# Finding the right pressure for a target density in H4C8N (P-1)

My question here is simple: what pressure brings the density of H4C8N (P-1) to 1.56 g/cm³, give or take 0.01 g/cm³? To find out, I ran rVV10 calculations in the unnamed code. Only the following settings could be computed: 0, 0.5, 1, 1.5 and 2 GPa.

The first calculation, at 0 GPa, comes out at 1.44 g/cm³. So far the value was too low. It is well established that pressure raises the density, so the next setting to try was 0.5 GPa, and it gave 1.49 g/cm³.

Drawing a straight line through the last two results, I expect the target near 1.20 GPa. I ran the closest available setting, 1 GPa, and got 1.53 g/cm³. Fitting a straight line to the last two runs points to about 1.38 GPa. The nearest setting, 1.5 GPa, gives 1.56 g/cm³. This is within the tolerance, so the search is over.